I was looking for one among 14 crystals of space group P4/mmm with a density of 5.556 g/cm³, to within 0.300 g/cm³. Each candidate was calculated in turn in SevenNet 0.13.0 using SevenNet-0.

Here is the mean atomic mass for each candidate, which was known beforehand.

```json
[
  {"candidate": "NiIr", "mean atomic mass (u)": 125.46},
  {"candidate": "V3Cr5", "mean atomic mass (u)": 51.60},
  {"candidate": "La6MgInC2", "mean atomic mass (u)": 99.66},
  {"candidate": "Ca2VRhO6", "mean atomic mass (u)": 33.00},
  {"candidate": "Sr2ZrHfO6", "mean atomic mass (u)": 54.09},
  {"candidate": "SrZnSn2O6", "mean atomic mass (u)": 48.64},
  {"candidate": "Ca2VCoO6", "mean atomic mass (u)": 28.60},
  {"candidate": "BaSc2HfO6", "mean atomic mass (u)": 50.17},
  {"candidate": "ZrTaPb2O6", "mean atomic mass (u)": 78.26},
  {"candidate": "Ca2HfRuO6", "mean atomic mass (u)": 45.57},
  {"candidate": "Ba2TiRuO6", "mean atomic mass (u)": 51.96},
  {"candidate": "NaSbS2", "mean atomic mass (u)": 52.22},
  {"candidate": "Ti2Co5NiW2", "mean atomic mass (u)": 81.68},
  {"candidate": "Zr3HfO8", "mean atomic mass (u)": 48.35}
]
```

I relied on a trend seen in earlier results for crystals of space group P4/mmm: a higher mean atomic mass mostly came with a higher density. The search began with Ba2TiRuO6, for which I got 6.507 g/cm³. Too high, so I moved to a lower mean atomic mass and tried Ca2HfRuO6, whose mean atomic mass is 45.57 u. The result was 5.822 g/cm³. That was within the tolerance of the target, so this crystal was the one I was looking for.